Which of 15 indium-doped crystals that contain oxygen has a change in volume per atom of 2.4 %, to within 0.1 %? We calculate the change in volume per atom for one candidate at a time, using CHGNet 0.3.0 in the chgnet package.

The distance to the site's neighbours of every candidate is already known from earlier calculations, and the values are collected in the following table.

| candidate | crystal structure | defect | mean distance to neighbours (Å) |
|---|---|---|---|
| BaTiO3 | Amm2 | In-doped, cell of 40 atoms | 2.1857 |
| Zr3GeO8 | I-42m | In-doped, cell of 24 atoms | 2.2795 |
| FeBO3 | R-3c | In-doped, cell of 40 atoms | 2.1822 |
| IrO2 | Pa-3 | In-doped, cell of 24 atoms | 2.1739 |
| BaSrTi2O6 | P4mm | In-doped, cell of 40 atoms | 2.1541 |
| ScZn3AlO6 | R3m | In-doped, cell of 44 atoms | 2.0971 |
| WMoPb2O8 | I-4 | In-doped, cell of 24 atoms | 2.4549 |
| MgO | zinc blende | In-doped, cell of 32 atoms | 2.1587 |
| CdH2O2 | Cm | In-doped, cell of 30 atoms | 2.2220 |
| Ba2HfTiO6 | Fm-3m | In-doped, cell of 40 atoms | 2.1419 |
| SnO2 | Pa-3 | In-doped, cell of 24 atoms | 2.1923 |
| CdSnO3 | R32 | In-doped, cell of 30 atoms | 2.2267 |
| V2Mn2O7 | C2/m | In-doped, cell of 33 atoms | 2.1991 |
| HfCdO3 | R3c | In-doped, cell of 30 atoms | 2.2022 |
| LiOsO3 | R-3c | In-doped, cell of 40 atoms | 2.0861 |

For indium-doped crystals that contain oxygen, earlier results indicate that distance to the site's neighbours and change in volume per atom mostly run against each other. A larger distance to the site's neighbours tends to mean a smaller value of change in volume per atom, and we let this steer the search.

First we calculate In-doped BaSrTi2O6 and obtain a change in volume per atom of 3.0 %. The value lies above the target, so the next candidate should have a larger distance to the site's neighbours. We take In-doped IrO2, with 2.1739 Å, and obtain 2.5 %. This is the crystal we were looking for, and it took two runs to find it.